PBE calculations with VASP locate the strain along [0001] under uniaxial stress giving Mo5Si3 (P6_3/mcm) a volume per atom of 14.545 Å³ (tolerance 0.010 Å³). The accessible settings are restricted to -3, -2, -1 and 0 %.

We begin at 0 % and obtain 14.611 Å³.

The result so far is too high. Given that stretching a crystal usually gives it more volume, -1 % is run next and yields 14.540 Å³.

This satisfies the tolerance, and the search is complete after two runs.